Calculations with EAM in LAMMPS were used to determine at which strain along [0001] under uniaxial stress the uniaxial stress of WMo2 (CdI2 type) comes to -8.94 GPa, within 0.80 GPa. Runs are available at -2.4, -1.2, +1.2 and +2.4 % and at no other settings, which means the setting in question can only be one of these.

At +2.4 %, the first value obtained is 7.25 GPa.
It is known that more stretching needs more tensile stress. With the current value too high, this pointed the search toward -1.2 %, and the run there gave -4.25 GPa.
From a straight line through the last two runs, the target should be reached at about -2.7 %. The next run is therefore made at -2.4 %, the nearest setting available, and gives -9.02 GPa.
Since the value is within the tolerance, the search ends at this run, having used three runs in total.

Each run mentioned above appears in the table that follows, listed in the sequence in which it was made.

| strain (%) | uniaxial stress (GPa) |
|---|---|
| 2.4 | 7.25 |
| -1.2 | -4.25 |
| -2.4 | -9.02 |